Goal: find which of 11 crystals of space group P2_1/m comes to a transverse speed of sound of 3.24 km/s, within 0.05 km/s. I ran MACE-MPA-0 in MACE 0.3.16, one candidate after another. The table below gives the volume per atom of each candidate, taken from earlier calculations.

```
candidate  volume per atom (Å³)
MnCrO4                     10.6
ZrHfCoP                    16.3
CuAg                       15.1
NiPtSiGe                   14.6
MnZnPd4                    15.1
PdPtSi2                    15.0
CrNi6Mo                    11.6
VCo2NiSi2                  11.5
Re2SbS2                    18.5
CoNiSiGe                   12.6
MnMoS3                     17.6
```

I chose the next candidate using a trend from earlier results for crystals of space group P2_1/m: where the volume per atom is larger, the transverse speed of sound is mostly lower.

I started with MnCrO4, which gives 3.53 km/s. That is too high, so next is a crystal with a larger volume per atom: CrNi6Mo, with 11.6 Å³. It gives 3.29 km/s. This crystal is the match, and the search is finished after two runs.